The task is to find which of 12 crystals that contain copper has a mean nearest-neighbour distance of 2.50 Å, within 0.02 Å. The mean nearest-neighbour distance is calculated for one candidate at a time, with MACE-MPA-0 in MACE 0.3.16.

For each candidate, the mean atomic mass is known in advance, as the following table shows.

```
candidate           mean atomic mass (u)
Cu3Ir (Cmmm)                          96
Cu3Ag3Sn2 (R-3m)                      94
Cu2AuSn (Amm2)                       111
NiCuTeSe (R3m)                        82
FeCu3 (Fm-3m)                         62
CuAg (R-3m)                           86
CuSiB (P6_3/mmc)                      34
Al3Cu2 (R-3m)                         42
Cu2HgSnSe4 (I-42m)                    95
TiCu4S4 (I-42m)                       48
NdCuSn (P6_3mc)                      109
Li2InCu (F-43m)                       48
```

Within crystals that contain copper, those with a higher mean atomic mass have in earlier results mostly shown a larger mean nearest-neighbour distance, so the mean atomic mass serves as a guide when choosing among the candidates. The search starts with NiCuTeSe, for which the result is 2.55 Å. The result is too high, so we pick FeCu3, which has a lower mean atomic mass of 62 u. Its calculation gives 2.51 Å. We have therefore found the crystal in question and can stop here.